**A search of crystals that contain arsenic for a given Young's modulus**

Which of 11 crystals that contain arsenic has a Young's modulus of 260.27 GPa, within 5.00 GPa? The Young's modulus is calculated with MACE-MPA-0 in MACE 0.3.16, one candidate at a time. The table lists the volume per atom of each candidate from earlier calculations.

| candidate | structure | volume per atom (Å³) |
|---|---|---|
| BaSrAs4O12 | P2/m | 13.6 |
| Al3InSb3As | R3m | 29.6 |
| CaZn2AsP | P3m1 | 20.5 |
| Ga7BiAs3N3 | R3m | 19.7 |
| Ga2AgAsSe2 | I-4m2 | 25.3 |
| MgBe2As2 | P-3m1 | 16.3 |
| In4SbAsP2 | R3m | 29.6 |
| Li2TaAsO6 | R-3 | 10.0 |
| Al3In2As4N | Cm | 22.6 |
| In6SbAs5 | P31m | 30.7 |
| AlBAsN | P3m1 | 12.7 |

The choice is guided by earlier results. For crystals that contain arsenic, a larger volume per atom mostly means a lower Young's modulus.

The first candidate is BaSrAs4O12. Its Young's modulus comes out at 133.96 GPa. The value falls short. A smaller volume per atom should help, so Li2TaAsO6 (10.0 Å³) is next. It gives 261.53 GPa. This crystal meets the target. No further candidates are needed.